Tuning the strain normal to the plane of TiO2 (I4_1/amd) through the biaxial strain in the (001) plane

The aim of this part of the work was to locate the biaxial strain in the (001) plane for which the strain normal to the plane of TiO2 (I4_1/amd) equals 2.7 % within a tolerance of 0.5 %. The calculations were carried out with CHGNet 0.3.0+D3(BJ) in the chgnet package. Since runs are possible only at -3, -1.5, +1.5 and +3 %, the answer is restricted to these values.

The search started from +3 %, which gives a value of -4.1 %. It is known that a crystal that is stretched in a plane usually gets thinner across it. As the current result was too low, this pointed to +1.5 % as the next setting, and the run there gave -2.4 %. Drawing a straight line through the last two points suggests that the target is reached at roughly -3.0 %. At the nearest available setting, -3 %, the calculation yields 5.5 %. The straight line defined by the last two results crosses the target at approximately -1.4 %, so the next run was made at -1.5 %, the nearest available setting. It yields 2.7 %. This value lies within the tolerance, so the search was complete after four runs.